### FeSi (P2_13): setting the lattice parameter a through the choice of pressure

The aim was a lattice parameter a of 4.420 Å for FeSi (P2_13), to within 0.003 Å, by adjusting the pressure. The calculations used PBE in VASP. The available settings are limited to 0, 2, 4, 6 and 8 GPa, so the answer has to be taken from among these.

At 0 GPa, the calculation gives 4.448 Å. At this point the result is too high. It is known that pressure usually shortens the lattice parameters, so the search moves to 4 GPa. This gives 4.422 Å. The result is within the tolerance, which ends the search after two runs.